We search 14 crystals that contain aluminium for a Debye temperature of 379.10 K, allowing a deviation of 10.00 K. The calculations, one candidate at a time, use PET-OMat-S in UPET 0.3.1. Before starting, we gather the mean nearest-neighbour distance of each candidate from earlier calculations in the following table.

```
candidate,mean nearest-neighbour distance (Å)
HfAlSiC (R3m),2.316
Al5GaAsP5 (Pmm2),2.390
La2Al3Fe (R-3m),2.961
Al5CoNi3Ru (Amm2),2.495
YAlAs2 (P4/mmm),2.814
AlGaAg2Te4 (Pc),2.699
La2AlGaNi8 (P-6m2),2.526
Al3Co4Ge (Pmmm),2.455
Nb2AlAsS4 (P-3m1),2.458
Al5Sb2P3 (R3m),2.443
Al2GaB3N6 (P31m),1.654
AlTe (rock salt),2.929
LiAlS2 (R3m),2.242
Al3GaB2P6 (P31m),2.152
```

Since earlier results for crystals that contain aluminium show that those with a larger mean nearest-neighbour distance mostly have a lower Debye temperature, we let the mean nearest-neighbour distance guide our choice. Our first choice is AlTe. Its Debye temperature is 267.82 K. The result lies below the target. Following the rule of thumb, we pick a crystal whose mean nearest-neighbour distance is smaller, namely AlGaAg2Te4 (2.699 Å), and obtain 181.71 K. The rule of thumb fails for AlGaAg2Te4, whose result lies further from the target than before. The mean nearest-neighbour distance alone does not settle the matter, and we carry on. Because the value is below the target, we look for a smaller mean nearest-neighbour distance and take HfAlSiC (2.316 Å). Its result is 363.73 K. From the last two results, a linear estimate gives a mean nearest-neighbour distance of roughly 2.284 Å. Among the candidates left, LiAlS2 is nearest with 2.242 Å. The result is 378.68 K. This crystal is therefore the one we were looking for, and the search ends here.